# Among crystals that contain indium: a crystal with a specified bulk modulus

One candidate at a time, the bulk modulus of 12 crystals that contain indium is calculated with PBEsol in the unnamed plane-wave code until one comes to 50.5 GPa within 6.0 GPa. For each candidate, the mean nearest-neighbour distance from earlier calculations is as follows.

| candidate | structure | mean nearest-neighbour distance (Å) |
|---|---|---|
| In5Sb3P2 | R3m | 2.656 |
| AlInAs2 | R3m | 2.498 |
| InCuSe2 | Ima2 | 2.439 |
| Al2GaInB2Sb6 | C2 | 2.511 |
| In6As5N | P31m | 2.432 |
| In6PN5 | P31m | 2.186 |
| Al2In4AsP5 | Pmm2 | 2.471 |
| Sc3Ga4InO12 | C2/m | 1.966 |
| GaIn3Sb3P | R3m | 2.585 |
| ZnIn3Se3S | Pm-3m | 2.812 |
| YInO3 | R32 | 2.176 |
| AlGa2InO6 | R3 | 1.936 |

The choice is guided by earlier results for crystals that contain indium: where the mean nearest-neighbour distance is larger, the bulk modulus is mostly lower. The first candidate is In6PN5, with a bulk modulus of 118.8 GPa. Too high, so the search moves to a larger mean nearest-neighbour distance and takes Al2GaInB2Sb6, with 2.511 Å. The result is 61.0 GPa. Drawing a straight line through the last two points gives a mean nearest-neighbour distance of roughly 2.570 Å. Nearest among the rest is GaIn3Sb3P (2.585 Å), yielding 49.3 GPa. The search ends with this crystal, which meets the target after three runs.